# Density of VW3SeS7 (P3m1) as a function of biaxial strain in the (0001) plane

Goal: find the biaxial strain in the (0001) plane at which the density of VW3SeS7 (P3m1) equals 7.31 g/cm³ to within 0.02 g/cm³. Method: PBE+D3(BJ) calculations in VASP 6.6.1. Only the following settings can be used in a run: -2, -1, 0, +1 and +2 %.

Starting at +2 %, the calculation gives 6.96 g/cm³. At this point the result is too low. It is known that stretching a crystal usually lowers its density. Applying this, the next setting is +1 %, and the run gives 7.07 g/cm³.

The linear estimate from the last two runs is about -1.2 %. At -1 %, the nearest available setting, the result is 7.31 g/cm³. No further runs are needed, because this value is within the tolerance. In total, the search took three runs.